Which biaxial strain in the (10-10) plane gives ZnHgSe2 (P3m1) the required minimum direct gap

r2SCAN calculations in GPAW locate the biaxial strain in the (10-10) plane that gives ZnHgSe2 (P3m1) a minimum direct gap of 0.18 eV, within 0.01 eV. The setup permits calculations at -1.6, -0.8, 0, +0.8 and +1.6 % and at no other settings.

At 0 %, the first run yields 0.31 eV. With the value too high and only one run done, we test -1.6 % to find the direction. It returns 0.33 eV. The change goes the wrong way. The next run, at +1.6 % on the other side, gives 0.17 eV. That result meets the tolerance, and the search ends after three runs.